Selecting from crystals of four elements by maximum zone-centre phonon frequency without LO shift

Which of 12 crystals of four elements has a maximum zone-centre phonon frequency without LO shift of 879.62 cm⁻¹, within 20.00 cm⁻¹? The maximum zone-centre phonon frequency without LO shift is calculated for one candidate at a time with PBE in VASP. As a starting point, the table below gives the bulk modulus of each candidate, taken from earlier calculations.

```
candidate    structure  bulk modulus (GPa)
Li2CdSiSe4         I-4                  33
LiNiIO6           P312                  65
Sr2HfPbO6        Fm-3m                 136
AlGa2As2N        I-4m2                  81
ZnCd4TeSe4         R3m                  44
CsRbHfCl6        F-43m                   9
TaAlPb2O6       P4/mmm                 175
KLaTi2O6         Fm-3m                 176
Al2BP2N           P3m1                 109
Zn2BeHg2Te5        R3m                  40
Rb2Na2PBr         P4mm                  14
GaInB2N4         P-42m                 222
```

For crystals of four elements, earlier results indicate that the maximum zone-centre phonon frequency without LO shift is mostly higher when the bulk modulus is higher. The search makes use of this.

The first candidate is LiNiIO6, with a maximum zone-centre phonon frequency without LO shift of 660.19 cm⁻¹. The value falls short of the target, so we turn to a higher bulk modulus and calculate Sr2HfPbO6 (136 GPa), which yields 779.79 cm⁻¹. The last two results define a straight line that reaches the target at a bulk modulus of about 195 GPa. The nearest candidate still available is KLaTi2O6, with 176 GPa, and its result is 804.21 cm⁻¹. Since the result is too low, the next candidate should have a higher bulk modulus. We choose GaInB2N4, with 222 GPa, and obtain 882.60 cm⁻¹. This crystal is therefore the one that was sought, and the search ends after four runs.